Adjusting the strain normal to the plane of ZrSiS (P4/nmm) by varying the biaxial strain in the (001) plane

To determine the biaxial strain in the (001) plane at which ZrSiS (P4/nmm) attains a strain normal to the plane of -1.014 %, within 0.100 %, a series of PBEsol calculations was carried out in CP2K. Only the settings -2.4, -1.2, +1.2 and +2.4 % can be examined, as the runs are restricted to these values.

The search begins at -1.2 %, where the value is 0.792 %. Because a crystal that is stretched in a plane usually gets thinner across it, a result that is too high points to the side of the range where +2.4 % lies, and the run at that setting gave -1.312 %. With the target enclosed by the runs at -1.2 % and +2.4 %, the search continues at +1.2 %, where the value is -0.692 %. The search ended without a suitable setting. The target of -1.014 % lies between the results for the neighbouring settings +1.2 % and +2.4 %, but neither comes within the tolerance. The closer of the two is +2.4 %, with -1.312 %, and a straight line between the two results reaches the target at about +1.8 %.